**Target film height of GeSb2Te4 (single layer) via control of share of Ge replaced by Sn**

Target: film height of GeSb2Te4 (single layer) equal to 11.03 Å, tolerance 0.01 Å. Variable: share of Ge replaced by Sn. Method: PET-OMat-S. Program: UPET. Runs are available only at the following settings: 0, 33.3, 66.7 and 100 %.

The first run is made at 66.7 % and gives 10.95 Å. Result too low. To establish the direction, the next run is at 100 %: 11.03 Å. This meets the target within the tolerance, which concludes the search.